### Strain along [100] under uniaxial stress as a control parameter for the uniaxial stress of Ni2SiGe (Pmn2_1)

The aim was to identify the strain along [100] under uniaxial stress at which Ni2SiGe (Pmn2_1) has a uniaxial stress of 2.357 GPa, within 0.200 GPa. To this end, PBE calculations were carried out with CP2K 2026.2. No runs are possible at settings other than -2, -1, +1 and +2 %.

A first run at -2 % gave -1.382 GPa. The value obtained so far was too low. Since more stretching needs more tensile stress, the search moved to +1 %, which gave 1.227 GPa. A straight line through the last two runs reaches the target at about +2.3 %. The nearest available setting, +2 %, gave 2.256 GPa. This is within the tolerance, and the search was therefore ended.